Which of 10 crystals that contain titanium has a Young's modulus of 446.86 GPa, within 10.00 GPa? The Young's modulus is calculated with PET-OMat-S in UPET 0.3.1, one candidate at a time.

The following table gives the volume per atom for every candidate, taken from earlier calculations.

<table>
<tr><th>candidate</th><th>structure</th><th>volume per atom (Å³)</th></tr>
<tr><td>TiTa3B4</td><td>Pm-3m</td><td>11.999</td></tr>
<tr><td>TiNi2PdSi4</td><td>Pm</td><td>13.885</td></tr>
<tr><td>TiMo2N3</td><td>P6_3/mmc</td><td>9.960</td></tr>
<tr><td>Zr2HfTiSi4Ge4</td><td>C2</td><td>16.898</td></tr>
<tr><td>HfTiTa2Nb2C6</td><td>P3m1</td><td>11.331</td></tr>
<tr><td>TiMn2MoO6</td><td>R3</td><td>11.756</td></tr>
<tr><td>TiAlMoC</td><td>P-3m1</td><td>13.666</td></tr>
<tr><td>TiCrC2</td><td>R-3m</td><td>9.295</td></tr>
<tr><td>TiTaAl2</td><td>Pmmm</td><td>16.482</td></tr>
<tr><td>Ti6CrGeC4</td><td>P-6m2</td><td>12.233</td></tr>
</table>

For crystals that contain titanium, earlier work suggests a general tendency: where the volume per atom is larger, the Young's modulus is mostly lower. The search makes use of this.

1. Calculated first, TiMo2N3 has a Young's modulus of 480.50 GPa.
2. The result exceeds the target, and the search turns to a larger volume per atom. The choice is TiMn2MoO6, at 11.756 Å³, which yields 112.48 GPa.
3. Since the value is too low, the next candidate should have a smaller volume per atom. HfTiTa2Nb2C6, with 11.331 Å³, gives 440.76 GPa.

This crystal is therefore the one sought, and the search ends here.